The band gap of crystals that contain fluorine and the selection of a candidate

Which of 10 crystals that contain fluorine has a band gap of 2.78 eV, within 0.20 eV, is settled here by calculating the candidates one after another with LDA in the unnamed plane-wave code. The following table gives the known mean atomic mass of every candidate.

| candidate | structure | mean atomic mass (u) |
|---|---|---|
| HgF2 | fluorite | 80 |
| InF | zinc blende | 67 |
| BaScO2F | P4/mmm | 47 |
| TlF | Pbcm | 112 |
| BaMgAsF | P4/nmm | 64 |
| NaHF2 | R-3m | 15 |
| CdF2 | fluorite | 50 |
| K2TiF6 | P-3m1 | 27 |
| SnClF | Pnma | 58 |
| CsSrF3 | cubic perovskite | 56 |

For crystals that contain fluorine, earlier results indicate that a higher mean atomic mass usually comes with a smaller band gap. The search uses this as a guide.

First, HgF2 is calculated, giving a band gap of 0.69 eV. Next comes CsSrF3, chosen for its lower mean atomic mass of 56 u because the last result was too low, and it yields 6.31 eV. From a straight line through the last two points, a mean atomic mass of about 71 u should meet the target. The nearest candidate left is InF, at 67 u, giving 1.18 eV. According to a linear estimate from the last two results, the target lies at a mean atomic mass of about 64 u. Among those left, BaMgAsF is nearest (64 u) and gives 1.47 eV. Since the value is too low, a crystal with a lower mean atomic mass is chosen next. This is SnClF, with 58 u, and it gives 2.95 eV. This crystal is therefore the one that was sought.